This search goes through 11 crystals of space group I-4m2 looking for an elastic constant C13 of 57.11 GPa within 4.00 GPa. The elastic constant C13 of each candidate comes from a separate PBE calculation in VASP 6.6.1.

From earlier calculations, the formation energy of every candidate is already known:

| candidate | formation energy (eV/atom) |
|---|---|
| Zn5TeSe2S2 | -0.67 |
| MgCd2Te3 | -0.59 |
| ZrHfGe2O8 | -2.54 |
| Sc2AlN3 | -1.46 |
| YNbSi2O8 | -2.90 |
| Al2Ga3Sb2As3 | -0.27 |
| LaNbSi2O8 | -2.79 |
| AlGa2As2P | -0.41 |
| Zn4CdS5 | -0.76 |
| AlIn2SbP2 | -0.24 |
| ScNbSi2O8 | -2.89 |

Earlier results for crystals of space group I-4m2 show that those with a higher formation energy mostly have a lower elastic constant C13. This guides which candidate to try next.

1. We start with ScNbSi2O8, which gives 142.54 GPa.
2. That is too high, so we move to a crystal with a higher formation energy: Zn4CdS5, at -0.76 eV/atom. It gives 54.91 GPa.

The result lies within the tolerance, which makes this crystal the answer.